### GaInAsN (Pmm2): biaxial strain in the (100) plane needed for a chosen Fermi velocity

Goal: find the biaxial strain in the (100) plane at which the Fermi velocity of GaInAsN (Pmm2) reaches 3.9 ×10⁵ m/s, within 0.1 ×10⁵ m/s. Calculations with LDA in GPAW answer this. These calculations use structures previously relaxed with PBEsol. The settings open to us are limited to -3, -2, -1 and 0 %.

Run one is at -3 % and gives 3.6 ×10⁵ m/s. First run at an end of the range: too low. Remaining settings all lie on one side, and -1 % is next, with 4.5 ×10⁵ m/s. By a straight line through the last two points, the target lies at about -2.3 %. The run at -2 %, the closest setting available, gives 3.9 ×10⁵ m/s. The search ends with this run, as the result lies within the tolerance.